Calculations with r2SCAN in VASP 6.6.1 are run on one candidate at a time to find which of 11 crystals of space group Cmc2_1 has a band gap of 3.398 eV, within 0.100 eV. Before the calculations, the structures were relaxed using PBEsol.

Known values of mean atomic mass for all candidates are as follows.

| candidate | mean atomic mass (u) |
|---|---|
| WP2 | 81.93 |
| B2SbN3 | 30.90 |
| Pd4Si3Ge | 72.82 |
| Ag2GeS3 | 64.09 |
| Cu2SiO3 | 33.86 |
| PdAs | 90.67 |
| LaTaO4 | 63.98 |
| Pt4Si3Ge | 117.15 |
| NbSbO5 | 42.09 |
| Mg3Ti2O7 | 23.39 |
| Ba2YInSe5 | 97.03 |

In crystals of space group Cmc2_1, as earlier results show, a smaller band gap mostly accompanies a higher mean atomic mass. The search uses this as a guide.

The first candidate is Pd4Si3Ge, with a band gap of 0.000 eV.

That is too low. The next candidate has a lower mean atomic mass: Mg3Ti2O7 (23.39 u), which gives 3.363 eV.

The result for Mg3Ti2O7, 3.363 eV, meets the target of 3.398 eV.